We want the biaxial strain in the (001) plane at which Zn6Cd2Te2SeS5 (Cmm2) has a mean nearest-neighbour distance of 2.4699 Å, to within 0.0010 Å, and we find it with PBE calculations in VASP. Only -1, 0, +1 and +2 % are available as settings for the runs.

A first calculation at 0 % yields 2.4545 Å. The value so far is too low. Since stretching a crystal usually moves its atoms apart, the next setting to try is +2 %, which gives 2.4698 Å. With this result inside the tolerance, the search is complete after two runs.